Our question: at what pressure does the volume per atom of EuPd2Ge2 (P4/nmm) reach 17.68 Å³, within 0.10 Å³? We answer it with CHGNet 0.3.0 calculations in the chgnet package. Runs are possible at 0, 4, 8 and 12 GPa, and at no other setting.

Our starting point is 8 GPa. There the value is 18.29 Å³. Physics tells us that pressure lowers the volume per atom. The value is too high, so we step to 12 GPa. The result is 17.69 Å³. This is within the tolerance, and the search ends. In total we made two runs.